Using PBE in Quantum ESPRESSO, we searched for the strain along [010] under uniaxial stress giving a density of 11.73 g/cm³ for TaNbN2 (Pmma), to within 0.01 g/cm³. The available runs covered -1, -0.5, 0, +0.5 and +1 % and no other settings.

A first run at 0 % gave 11.69 g/cm³. The result so far was too low. It is known that stretching a crystal usually lowers its density, so -1 % was chosen next and gave 11.75 g/cm³. A straight line through the last two runs reached the target at about -0.67 %. The nearest available setting was -0.5 %, which gave 11.72 g/cm³. That result lay close enough to the target of 11.73 g/cm³, so no further runs were made.